We search 8 films that contain gallium for an electron affinity of 2.40 eV, within 0.01 eV, calculating one candidate after another with HSE06 in the unnamed plane-wave code. Before these calculations, the structures had been relaxed with PBE.

We already have the band gap for all candidates from earlier calculations. Here they are.

```
candidate          crystal structure    film  band gap (eV)
Al3GaInAs5(11-20)                R3m   8.2 Å          1.764
Al2Ga3AsP4(11-20)                R3m   7.9 Å          1.956
Sc3GaN4(100)                  I4/mmm  11.2 Å          2.002
GaSb(110)                zinc blende  11.0 Å          1.002
GaIn3N4(010)                      Cm   8.7 Å          1.391
GaIn4P5(11-20)                   R3m   8.3 Å          1.991
GaIn4As5(100)                   Imm2   8.6 Å          1.424
Ga5As4P(11-20)                   R3m   8.1 Å          1.737
```

We can use what is known for films that contain gallium. In earlier results, those with a larger band gap mostly had a smaller electron affinity, so that is how we pick.

1. Starting with Ga5As4P(11-20), we get 3.72 eV.
2. Above the target, so a larger band gap is next: Sc3GaN4(100) with 2.002 eV. Result: 2.40 eV.

That matches the target 2.40 eV within the tolerance, so this is the crystal we wanted.